In search of the right strain along [0001] under uniaxial stress: the volume per atom of Cu3SeS2 (P-6m2)

At which strain along [0001] under uniaxial stress does the volume per atom of Cu3SeS2 (P-6m2) reach 18.369 Å³, within 0.030 Å³? Calculations with SevenNet-l3i5 in SevenNet are used to answer this question. Within this study, a crystal can be computed at -2.4, -1.2, 0, +1.2 and +2.4 % only.

An initial run is made at 0 %, and it gives 18.087 Å³. It is well established that stretching a crystal usually gives it more volume. As the current result was too low, the setting +2.4 % was the sensible next choice, and it returned 18.360 Å³. The result falls within the tolerance, which concludes the search.